**Screening crystals that contain fluorine for a wanted net spin moment per atom**

Goal: find, among 8 crystals that contain fluorine, a crystal whose net spin moment per atom is 0.31 μB give or take 0.03 μB. Method: PBE, code: FLEUR, one crystal per run. Before these calculations, all structures had been relaxed with PBEsol.

Before starting, it helps to have the density of states near the Fermi level of each candidate at hand. These values come from earlier calculations:

| candidate | DOS within 0.2 eV of the Fermi level (states/eV per atom) |
|---|---|
| Rb2KVF6 (Fm-3m) | 0.76 |
| CsTiF3 (cubic perovskite) | 0.70 |
| KFeF3 (cubic perovskite) | 0.78 |
| ZnCuF4 (Cmmm) | 0.94 |
| CrNiF4 (Cmmm) | 0.58 |
| KCoF3 (cubic perovskite) | 0.92 |
| BaMnSbF (P4/nmm) | 0.62 |
| FeNiF4 (Cmmm) | 0.61 |

Earlier results for crystals that contain fluorine show that those with a higher density of states near the Fermi level mostly have a smaller net spin moment per atom. We use this to guide the choice among the candidates. We begin with FeNiF4 and obtain 1.00 μB. That is too high, so next we take a crystal with a higher density of states near the Fermi level: KCoF3, whose density of states near the Fermi level is 0.92 states/eV per atom. It gives 0.60 μB. Above target, so we go to ZnCuF4, whose density of states near the Fermi level is higher at 0.94 states/eV per atom. Result: 0.00 μB. This search ended without a match. Going by the results so far and the rule that guided the search, the crystal we want should have a density of states near the Fermi level between 0.92 states/eV per atom and 0.94 states/eV per atom, but none of the candidates we have not yet tried falls in that range. The closest we came was KCoF3, at 0.60 μB.